**Which share of Pb replaced by Bi gives LaPb3 (Cu3Au type) the wanted formation energy**

Goal: a formation energy of −0.5724 eV/atom for LaPb3 (Cu3Au type), within 0.0020 eV/atom, by choice of share of Pb replaced by Bi. The runs are done with r2SCAN in VASP 6.6.1. The choice of settings is limited to 0, 33.3, 66.7 and 100 %.

Starting at 33.3 % gives −0.5801 eV/atom. The result falls short of the target. A second run at 66.7 % is needed to see the trend, and it yields −0.6075 eV/atom. That step went in the wrong direction. A run at 0 %, on the opposite side, yields −0.5725 eV/atom. This meets the target of −0.5724 eV/atom within the tolerance, and the search stops.